Using SevenNet-l3i5 in SevenNet 0.13.0, we looked for the biaxial strain in the (001) plane at which the volume per atom of Sc2AlInN4 (Pmm2) equals 11.151 Å³ to within 0.020 Å³. Runs are only possible at the following settings: -2.4, -1.6, -0.8 and 0 %.

Starting from 0 %, the result is 11.279 Å³.

Our current value is too high. Physics points the way here: stretching a crystal usually gives it more volume. Following that, we moved to -0.8 % and obtained 11.157 Å³.

The result is within the tolerance, which completes the search after two runs.